The aim is to find, among 11 films that contain titanium, a crystal whose density of states near the Fermi level comes to 1.02 states/eV per atom within 0.02 states/eV per atom. The density of states near the Fermi level of one candidate at a time is calculated with PBEsol in VASP.

Values of the mean nearest-neighbour distance for all candidates, taken from earlier calculations, appear in the following table.

| candidate | crystal structure | film | mean nearest-neighbour distance (Å) |
|---|---|---|---|
| TiWSi4(110) | F222 | 6.1 Å | 2.44 |
| TiWN2(11-20) | P-6m2 | 4.3 Å | 2.03 |
| Hf2Ti3N5(001) | Immm | 7.6 Å | 2.10 |
| ZrTi2(11-20) | P-6m2 | 11.7 Å | 2.73 |
| Ti2Ta2Nb2C3(001) | C2/m | 7.2 Å | 2.11 |
| Ti5Al2Ge8(010) | – | 11 Å, Al at the surface | 2.59 |
| TiW2(001) | Fmmm | 13.3 Å | 2.67 |
| ScTi2N3(010) | Immm | 4.3 Å | 2.06 |
| TiNbC2(10-10) | R-3m | 5.4 Å | 2.01 |
| TiRuO4(001) | P2_1/c | 9.7 Å | 1.87 |
| Ti2GaSeS2(100) | C2 | 3.5 Å | 2.44 |

The choice of candidates followed a trend seen in earlier results for films that contain titanium, where a larger mean nearest-neighbour distance mostly comes with a higher density of states near the Fermi level. The search starts with TiRuO4(001), whose density of states near the Fermi level comes out at 0.39 states/eV per atom. Being below the target, this calls for a larger mean nearest-neighbour distance. The next candidate is therefore Ti5Al2Ge8(010), whose mean nearest-neighbour distance of 2.59 Å leads to 0.70 states/eV per atom. The value falls short, so ZrTi2(11-20) is calculated next, as its mean nearest-neighbour distance of 2.73 Å is larger. This gives 1.46 states/eV per atom. The last two results, joined by a straight line, point to a mean nearest-neighbour distance of about 2.65 Å. Since TiW2(001) comes nearest among those left, with 2.67 Å, it is calculated next and gives 1.02 states/eV per atom. With this the search ended, since this crystal meets the target of 1.02 states/eV per atom, after four runs in total.